This search determines the strain along [100] under uniaxial stress that brings the volume per atom of Sr2TiNbO6 (P4/mmm) to 12.891 Å³, within 0.005 Å³. Calculations use PBE and are performed in VASP 6.6.1. Runs are available only at the following settings: 0, +0.5, +1 and +1.5 %.

Run 1, at +1 %: 12.929 Å³.

The current result is too high. It is known that stretching a crystal usually gives it more volume. Accordingly, +0.5 % is chosen next. Result: 12.893 Å³. This meets the target within the tolerance, which concludes the search.